### Screening crystals that contain boron by maximum zone-centre phonon frequency without LO shift

Target: a maximum zone-centre phonon frequency without LO shift of 772 cm⁻¹, within 20 cm⁻¹. Candidates: 11 crystals that contain boron. Each is calculated in turn with MACE-MPA-0, using MACE 0.3.16. Known beforehand is the mean atomic mass of every candidate:

| candidate | mean atomic mass (u) |
|---|---|
| ScBSb2 (Cm) | 75 |
| InGeB4 (Pmmm) | 38 |
| AgSiBO4 (I-4) | 30 |
| Fe3NiB2 (Fmm2) | 41 |
| GaB3SbAs3 (Pmm2) | 56 |
| CaGeBP (P4/nmm) | 39 |
| CrFe2B3 (Amm2) | 33 |
| Ga3InB (Pm-3m) | 67 |
| Al3In2BN6 (P3m1) | 34 |
| Na2ZrAlBO6 (R3m) | 25 |
| RbMgBO3 (P6_3/mmc) | 28 |

Earlier results for crystals that contain boron show that those with a higher mean atomic mass mostly have a lower maximum zone-centre phonon frequency without LO shift. This guides the choice.

InGeB4 is calculated first and gives 542 cm⁻¹.

The result is below the target. A lower mean atomic mass is needed, so Na2ZrAlBO6 (25 u) comes next and gives 1099 cm⁻¹.

Drawing a straight line through the last two results gives a mean atomic mass of about 33 u. The closest remaining crystal is CrFe2B3, at 33 u, with 774 cm⁻¹.

This crystal meets the target 772 cm⁻¹, and the search ends.